# Matching a target heat capacity at 300 K within crystals that contain yttrium

Which of these 11 crystals that contain yttrium has a heat capacity at 300 K of 24.6 J/(K·mol of atoms), within 0.2 J/(K·mol of atoms)? I calculate the heat capacity at 300 K one candidate at a time, with PET-OMAD-S in UPET. I start from the volumes per atom calculated earlier for each candidate.

| candidate | structure | volume per atom (Å³) |
|---|---|---|
| Y2CuIr | P4/mmm | 19.6 |
| Y3InC | Pm-3m | 23.0 |
| YSc2N3 | P-3m1 | 12.2 |
| Y4Sb3P | Pm-3m | 27.0 |
| Na2LiY3S6 | C2/m | 21.4 |
| Y2O3 | P-3m1 | 13.2 |
| Y2AsP | P4/mmm | 22.9 |
| YCuO2 | R-3m | 15.0 |
| LiYSe2 | R-3m | 22.2 |
| Y2ScAlN4 | R-3m | 12.0 |
| YAuPb | half-Heusler | 25.5 |

Earlier results for crystals that contain yttrium show that those with a larger volume per atom mostly have a higher heat capacity at 300 K. I use this to choose candidates.

Y2AsP comes first. It gives 23.6 J/(K·mol of atoms). That is below the target. Next is Y4Sb3P, with a larger volume per atom of 27.0 Å³. Result: 24.6 J/(K·mol of atoms). This is the crystal I was looking for.